**Band gap of BaSrCa2Ti4O12 (I4/mmm) as a function of biaxial strain in the (001) plane**

The aim is to find the biaxial strain in the (001) plane at which BaSrCa2Ti4O12 (I4/mmm) has a band gap of 1.767 eV, within 0.009 eV. Method: PBE in the unnamed code. Calculations can be done at 0, +1, +2 and +3 % and at no other setting.

The search starts at 0 %, with a result of 1.846 eV. Starting at the extreme setting left a value that is too high. Every remaining setting lies on one side. The next run uses +2 % and gives 1.748 eV.

The results at 0 % and +2 % bracket the target. At +1 %, between the two, the result is 1.794 eV. No available setting reaches 1.767 eV within the tolerance. The results for +1 % and +2 %, which are neighbours, enclose it. Of these, +2 % is closer, giving 1.748 eV. Drawing a straight line between them, the target is met near +1.6 %.